Finding a target ionisation energy among films that contain indium

We search 12 films that contain indium for an ionisation energy of 5.901 eV, within 0.100 eV. Each candidate is calculated in turn with PBE0@PBE in GPAW 26.7.0. A separate relaxation with PBE gave the crystal structures used here.

The band gap of each candidate is known from earlier calculations. The values are listed below.

```
candidate        crystal structure                     film  band gap (eV)
Al2InN3(11-20)                P3m1                    9.8 Å            2.8
In2O3(10-11)                  R-3c                    9.2 Å            2.9
GaInN2(110)                  I-42d                    6.8 Å            2.3
NbInO4(001)                   P2/c                   10.4 Å            5.1
InAs(110)                        –  13 Å, As at the surface            1.5
Al4InN5(10-10)                   –  14 Å, In at the surface            2.4
Al3In2N5(11-20)                  –   8 Å, In at the surface            2.4
LiInSe2(010)                Pna2_1                    8.6 Å            3.4
InAlSb2(11-20)                 R3m                    6.8 Å            1.3
AlGa2InP4(010)                  Cm                    7.9 Å            2.7
In3SbAs2(110)                    –  13 Å, Sb at the surface            1.3
AlInAs2(11-20)                 R3m                    6.3 Å            1.7
```

Earlier work on films that contain indium shows a trend. A larger band gap mostly comes with a higher ionisation energy. The next candidate is chosen with this in mind.

First comes Al2InN3(11-20). Its result is 6.394 eV.

The result is too high. We turn to a smaller band gap and choose Al4InN5(10-10) (2.4 eV). It yields 5.937 eV.

This is the crystal that was sought.